Our question: at what biaxial strain in the (001) plane does the mean nearest-neighbour distance of InFeCo2 (Heusler) reach 2.5636 Å, within 0.0010 Å? We answer it with PBEsol calculations in SIESTA 5.4.2. The answer must come from the settings we can actually run. Those are -1.5, 0, +1.5 and +3 %, and only those.

The first run is at -1.5 %. It gives 2.5471 Å.

So far the value is too low. Since stretching a crystal usually moves its atoms apart, the search moves to 0 %. That run gives 2.5540 Å.

Fit a straight line to the last two points. The target falls at roughly +2.1 %. So we run at +1.5 %, the nearest setting. We get 2.5632 Å.

The result lies within the tolerance. The search is over after three runs.

For reference, the next table repeats each run from the text above, in the sequence in which the runs were carried out.

| strain (%) | mean nearest-neighbour distance (Å) |
|---|---|
| -1.5 | 2.5471 |
| 0 | 2.5540 |
| 1.5 | 2.5632 |